What we set out to find was the biaxial strain in the (010) plane that brought the density of states near the Fermi level of Co2NiPtSi4 (Pm) to 0.248 states/eV per atom within 0.004 states/eV per atom, using PBE calculations in GPAW 26.7.0. All the crystal structures had been relaxed beforehand with PBEsol, and those were the structures the calculations used. Only the settings -1, 0, +1 and +2 % are admissible for the calculations.

At +1 %, the starting point, the calculation gave 0.320 states/eV per atom.
That was too high, and from one run we could not tell which way to move, so we ran a second one at -1 %. It gave 0.248 states/eV per atom.
That fell inside the tolerance, and we were done after two runs.